## Finding a crystal with a chosen transverse speed of sound among crystals of three elements

Which of 10 crystals of three elements had a transverse speed of sound of 3.7 km/s, within 0.1 km/s? To find out, we calculated the transverse speed of sound of one candidate at a time, using PET-OMat-S+D3(BJ) in UPET. The volume per atom of each candidate was already known from earlier calculations. We listed these values in the table below.

| candidate | structure | volume per atom (Å³) |
|---|---|---|
| B2PN | Cm | 9.50 |
| Al5InAs6 | C222 | 23.61 |
| Zr3Si3N8 | Imm2 | 11.53 |
| Hf3Si3P8 | C2 | 19.26 |
| InAgBr4 | P2_1/c | 28.79 |
| LiGaC | half-Heusler | 9.92 |
| Zn3HgSe4 | P3m1 | 24.28 |
| HfVO4 | P2_1 | 10.40 |
| LuVS4 | I4_1/amd | 22.52 |
| Zn4Te3S | Cm | 25.91 |

We used a trend seen in earlier results for crystals of three elements: those with a larger volume per atom mostly had a lower transverse speed of sound. This guided which candidate we picked.

1. As the first candidate we took Al5InAs6. The result was 3.0 km/s.
2. The last value was too low, so we looked for a smaller volume per atom. With 19.26 Å³, Hf3Si3P8 fit, and it gave 2.6 km/s.
3. The calculation for Hf3Si3P8 moved away from the target. This went against the rule of thumb, so the volume per atom did not tell the whole story. The search continued. Since the value was too low, the next candidate needed a smaller volume per atom. We took Zr3Si3N8 (11.53 Å³), which gave 3.5 km/s.
4. From a linear estimate through the last two points, the target lay near a volume per atom of 9.81 Å³. The nearest candidate left was LiGaC, with 9.92 Å³. Its result was 5.1 km/s.
5. The last two results defined a straight line, which met the target at a volume per atom of about 11.33 Å³. We chose HfVO4 (10.40 Å³) as the closest match and obtained 3.7 km/s.

Its result fell within the tolerance of the target, and we ended the search after five runs.